This search aimed to find, among 15 crystals of space group Cm that contain nitrogen, one whose shear modulus came within 6 GPa of 46 GPa. Each candidate was calculated in turn with PET-MAD-S 1.6 using UPET 0.3.1. The formation energy of each candidate was already known from earlier calculations and is listed below.

```
candidate,formation energy (eV/atom)
HfTaW2N4,-0.9401
TaVCN,-0.8895
Zr5HfC3N3,-1.4258
HfTi5CN5,-1.8456
Zr3Hf3CN5,-1.7918
Sb4As2PNF2,-0.4052
YGa2N3,-0.8795
In6PN5,-0.0778
Ga6SbN5,-0.3153
W2MoN3,-0.2768
Al2Ga3InN6,-0.8649
Al2GaIn3N6,-0.6952
HfWN,-0.8620
Zr2WMo3N6,-0.8469
YScN2,-2.0534
```

Earlier results for crystals of space group Cm that contain nitrogen showed that those with a higher formation energy mostly had a lower shear modulus, and this guided the choice of candidates.

Starting with TaVCN, the shear modulus was found to be 189 GPa. Since the result was too high, the next candidate was chosen with a higher formation energy. This was W2MoN3 (−0.2768 eV/atom), which gave 124 GPa. As the result lay above the target, In6PN5 was taken next for its higher formation energy of −0.0778 eV/atom, and it gave 47 GPa. It was thus the crystal the search had aimed at, and no further candidates were examined.